The question here is at which biaxial strain in the (0001) plane the band gap of LaAlO3 (R-3c) reaches 3.23 eV, within 0.03 eV. Calculations with SG4 in VASP 6.6.1 are used to answer it. Calculations are available only at the following settings: -4.5, -3, -1.5 and 0 %.

The first run, at 0 %, gives 3.91 eV. Starting at the limit of the range, the first run gave too high a value. The remaining settings all lie on one side of it. Of these, -1.5 % comes next. Its run gives 3.77 eV. That moved in the right direction without reaching the target. A run further on, at -4.5 %, gives 3.23 eV. This is close enough to 3.23 eV to end the search, which took three runs in total.

Each run mentioned above appears in the table that follows, listed in the sequence in which it was made.

| strain (%) | band gap (eV) |
|---|---|
| 0 | 3.91 |
| -1.5 | 3.77 |
| -4.5 | 3.23 |